The volume per atom of ZnPbBiCl (P-6m2) was calculated with Quantum ESPRESSO at the rev-vdW-DF2 level for several values of the biaxial strain in the (0001) plane, until a value of 28.14 Å³ was reached within 0.09 Å³. Only the settings -2, -1, 0, +1 and +2 % could be sampled in the calculations.

A value of 27.75 Å³ resulted from the initial run at 0 %.

The value obtained so far was too low. Since stretching a crystal usually gives it more volume, the search moved to +1 %, which gave 28.20 Å³.

The deviation from the target of 28.14 Å³ is smaller than the tolerance, and the search was stopped at this point.

Exactly 28.14 Å³ would be reached at approximately +0.87 %, as estimated by interpolation between the runs.